The question here is which pressure brings the density of Mo5SiB2 (I4/mcm) to 9.092 g/cm³, within 0.010 g/cm³. We answer it with PBEsol calculations in GPAW. Runs are possible at 0, 2.5, 5, 7.5 and 10 GPa, and at no other settings.

We start at 0 GPa and get 8.871 g/cm³. Physics gives a clear hint here, since pressure raises the density. As the value so far is too low, the next step is 5 GPa, which yields 9.021 g/cm³. A straight line through the last two runs reaches the target at about 7.4 GPa. The nearest available setting is 7.5 GPa, which gives 9.093 g/cm³. That is close enough, and the search ends.